Screening crystals that contain fluorine for a target maximum zone-centre phonon frequency without LO shift

The 9 crystals that contain fluorine are searched for a maximum zone-centre phonon frequency without LO shift of 547.69 cm⁻¹, within 30.00 cm⁻¹, by calculating one candidate at a time with PBE in VASP. Values of mean nearest-neighbour distance for the candidates, taken from earlier calculations:

| candidate | structure | mean nearest-neighbour distance (Å) |
|---|---|---|
| MgF2 | rutile | 2.01 |
| LiAgF2 | R-3m | 2.06 |
| NaBe2BO3F2 | R32 | 1.59 |
| Sr3CaF8 | Pm-3m | 2.46 |
| Rb2NaFeF6 | Fm-3m | 2.22 |
| KCdF3 | cubic perovskite | 2.42 |
| LiAgF2 | P6_3/mmc | 2.18 |
| NaMgF3 | cubic perovskite | 2.14 |
| NaBF4 | Cmcm | 1.57 |

For crystals that contain fluorine, earlier results link a larger mean nearest-neighbour distance mostly to a lower maximum zone-centre phonon frequency without LO shift. The search uses this to choose candidates.

For Rb2NaFeF6, the first candidate, the maximum zone-centre phonon frequency without LO shift is 483.73 cm⁻¹. The result is too low, so NaMgF3 follows, with a smaller mean nearest-neighbour distance of 2.14 Å. It yields 519.81 cm⁻¹. With the result inside the tolerance of the target, this crystal is the one sought. The search took two runs.